The pressure at which the lattice parameter a of Al2SiO5 (P-1) attains 5.5204 Å, to within 0.0030 Å, is to be determined. For this purpose, calculations are carried out with rigid-ion Morse using LAMMPS 22 Jul 2025. The settings open to calculation are restricted to 0, 1.5, 3 and 4.5 GPa.

A first calculation is made at 0 GPa, giving 5.5427 Å. The value obtained so far is too high. Since pressure usually shortens the lattice parameters, the next run is made at 3 GPa, which gives 5.5151 Å. Since the target falls between the values obtained at 0 GPa and 3 GPa, a run at 1.5 GPa, which lies between these settings, follows. The result is 5.5287 Å. Between 1.5 GPa and 3 GPa, which are adjacent among the available settings, the result passes through the target of 5.5204 Å. Neither setting, however, gives a value within the tolerance. The nearest value, 5.5151 Å, is found at 3 GPa, and a straight line between the two results meets the target at about 2.4 GPa.